TaN (WC type): thickness of a film with (11-20) faces needed for a given density of states near the Fermi level

For TaN (WC type), the question is which thickness of a film with (11-20) faces gives a density of states near the Fermi level of 0.485 states/eV per atom within 0.001 states/eV per atom. Each run is an r2SCAN calculation in GPAW 26.7.0. The entries for this crystal cover 5.9, 7.3, 8.8 and 10.2 Å and no other settings.

The search begins at 5.9 Å with a result of 0.546 states/eV per atom. A value above the target at the end of the range leaves only one direction open. The run with 8.8 Å comes next and gives 0.485 states/eV per atom. The result lies within the tolerance, and the search stops here.